**CaZrMn2Co2 (Imm2): matching a target maximum atomic spin moment by adjusting the biaxial strain in the (001) plane**

Our aim is a maximum atomic spin moment of 1.95 μB for CaZrMn2Co2 (Imm2), within 0.01 μB. The setting to vary is the biaxial strain in the (001) plane, and each run is a PBEsol calculation in VASP 6.6.1. Runs can be done at -1, 0, +1 and +2 %, but not at any setting in between or beyond.

The search begins at 0 %, with a result of 2.07 μB. The value is above the target, but one run alone cannot tell us which way to move. A second run at +2 % gives 2.21 μB. A linear estimate from the last two runs points to about −1.7 %. We use −1 %, the nearest setting we can run, and obtain 1.95 μB. This lies within the tolerance, and we stop here after three runs.